Which of 13 crystals of space group Cm has a band gap of 1.478 eV, within 0.060 eV? I calculate the band gap one candidate at a time with LDA in VASP 6.6.1. Known values of the mean atomic mass for the candidates:

| candidate | mean atomic mass (u) |
|---|---|
| Fe2NiCu | 58.5 |
| TaNb5Sb6 | 114.7 |
| AlIn2As2P | 72.9 |
| Al2Ga3As2P3 | 50.6 |
| Ta4NbMoC6 | 82.1 |
| GaAlP2 | 39.7 |
| AlGa4As5 | 68.0 |
| Zn5CdTeSe3S2 | 72.3 |
| Pt2SiGe | 122.7 |
| Cs2Hg2Sb2SeS5 | 95.8 |
| Cd3Hg2Te3S2 | 118.5 |
| La3ScO6 | 55.8 |
| Ga2Cd3SnO8 | 51.7 |

Earlier results for crystals of space group Cm show that those with a higher mean atomic mass mostly have a smaller band gap. I use this to guide the choice.

The first candidate is Pt2SiGe, and its band gap comes out as 0.000 eV. Too low. I pick Ta4NbMoC6, with a lower mean atomic mass of 82.1 u, and get 0.000 eV. That is too low, so I turn to a crystal with a lower mean atomic mass: GaAlP2, at 39.7 u. It gives 1.513 eV. This crystal meets the target, which ends the search after three runs.